### Searching among crystals of space group F-43m for a crystal with a given Fermi velocity

I search 11 crystals of space group F-43m for a Fermi velocity of 12.655 ×10⁵ m/s, allowing 0.300 ×10⁵ m/s. One candidate at a time, I compute the Fermi velocity with PBEsol in Quantum ESPRESSO.

I start from the volumes per atom found in earlier calculations, listed here for each candidate.

```
candidate  volume per atom (Å³)
TaCoNiRu                  13.12
InCd2Ag                   20.62
TiNiCuW                   13.34
LiPtRhBi                  16.31
Li2AlPt                   13.44
TaAlAgRu                  15.47
MnNiRhPb                  14.94
AlCu2Mo                   13.19
Li2GaPt                   13.42
Li2InPt                   15.50
CaLiAlHg                  19.53
```

Among crystals of space group F-43m, a larger volume per atom has mostly gone with a higher Fermi velocity in earlier results, and this guides my choice.

I begin with TaCoNiRu and get a Fermi velocity of 1.705 ×10⁵ m/s. Since that falls short, I pick CaLiAlHg, with the larger volume per atom of 19.53 Å³. Its result is 4.981 ×10⁵ m/s. The result is below the target. Next I try InCd2Ag, whose volume per atom is larger (20.62 Å³), and obtain 12.696 ×10⁵ m/s. With 12.696 ×10⁵ m/s, InCd2Ag is close enough to 12.655 ×10⁵ m/s. The search took three runs.